Using PBEsol in VASP, we determine the pressure at which SiO2 (rutile) attains a minimum direct gap of 5.64 eV, to within 0.04 eV. We compute this quantity only at 0, 2, 4 and 8 GPa.

The search begins at 8 GPa, which yields 5.73 eV.
Because the first run sits at an extreme setting and its value exceeds the target, every remaining candidate lies on one side. The next run uses 4 GPa and yields 5.53 eV.
Neither 4 GPa nor 8 GPa yields a result within the tolerance, although the target of 5.64 eV lies between them. We report 8 GPa as the closest, with 5.73 eV, and a straight line through both results meets the target at about 6.2 GPa.